# Matching a target effective electron mass within crystals of space group Pm-3m that contain sulfur

Problem: from 11 crystals of space group Pm-3m that contain sulfur, find a crystal with an effective electron mass of 0.194 mₑ (tolerance 0.008 mₑ). The effective electron mass is computed with PBE in VASP for one candidate at a time.

Earlier calculations give the following values of band gap for the candidates.

```
candidate,band gap (eV)
Ca4SO3,2.87
Na8SO3,1.74
Na8SeS3,2.30
Rb8SeS3,1.90
Li8Se3S,2.97
Li8SeS3,3.09
Mg3CdS4,0.51
Li8S3O,3.03
Sr4Se3S,2.29
Ba4Se3S,2.06
Ca4S3O,2.24
```

For crystals of space group Pm-3m that contain sulfur, earlier results indicate that a larger band gap mostly goes with a larger effective electron mass. The search uses this relation.

We start with Li8SeS3, which gives 0.399 mₑ. Since the value exceeds the target, we turn to a crystal with a smaller band gap, Na8SO3 (1.74 eV). Its result is 0.309 mₑ. The value is too high. Moving to a smaller band gap, we calculate Mg3CdS4, whose band gap is 0.51 eV, and obtain 0.193 mₑ. The search ends here after three runs: this crystal meets the target.